Target: a mean nearest-neighbour distance of 2.8202 Å for Sn (diamond), within 0.0010 Å. The setting varied is biaxial strain in the (110) plane, and each run is carried out with LDA in SIESTA 5.4.2. Only the settings -1, -0.5, 0, +0.5 and +1 % are available for runs in this workflow.

We start at -1 %, which gives 2.7972 Å. At this point the result is too low. It is known that stretching a crystal usually moves its atoms apart, so the search moves to 0 %, obtaining 2.8129 Å. A straight line through the last two runs reaches the target at about +0.46 %. The nearest available setting is +0.5 %, which gives 2.8166 Å. The last two runs, joined by a straight line, point to about +0.99 %. Running at the nearest available setting, +1 %, gives 2.8205 Å. As this falls within the tolerance, the search is complete after four runs.